At which biaxial strain in the (100) plane does MgWS4 (P2/c) have a volume per atom of 19.579 Å³, within 0.060 Å³? To be answered by PET-MAD-S 1.6 calculations in UPET. Runs are available only at -4.5, -3, -1.5 and 0 %.

Initial setting 0 %, result 20.233 Å³. -3 % was chosen next because stretching a crystal usually gives it more volume and the value so far is too high. It gives 19.680 Å³. Right direction, not far enough. Next at -4.5 %: 19.404 Å³. Between -4.5 % and -3 %, which are neighbours among the available settings, the result passes 19.579 Å³, but neither run is within tolerance. Best available: -3 %, 19.680 Å³. Estimated crossing by linear interpolation: about -3.5 %.